The question was at which biaxial strain in the (0001) plane the density of SiO2 (P3_221) comes to 2.512 g/cm³, within 0.007 g/cm³. We answered it with PBE calculations in CP2K. Runs can be performed at 0, +1, +2 and +3 %, and at no other setting.

We started at 0 % and obtained 2.559 g/cm³. So far the result is too high. It is known that stretching a crystal usually lowers its density. The search therefore moves to +1 %. There the value is 2.512 g/cm³. This lies within the tolerance of the target value. No further runs are needed.